For In5Cu6Ag (P3m1), the pressure giving a lattice parameter c of 25.662 Å within 0.020 Å is sought by calculation (PBEsol, VASP 6.6.1). Only the following settings are open for runs: 0, 2, 4 and 8 GPa.

The first calculation, at 0 GPa, yields 25.715 Å. With the value too high, 4 GPa is taken next, since pressure usually shortens the lattice parameters. Obtained: 25.616 Å. The last two runs, joined by a straight line, put the target near 2.1 GPa. At 2 GPa, the nearest setting, the result is 25.699 Å. 2 GPa and 4 GPa are adjacent settings. The target 25.662 Å lies between their results, but neither is within tolerance. Closest: 2 GPa, with 25.699 Å. Linear interpolation between the two reaches the target at about 2.9 GPa.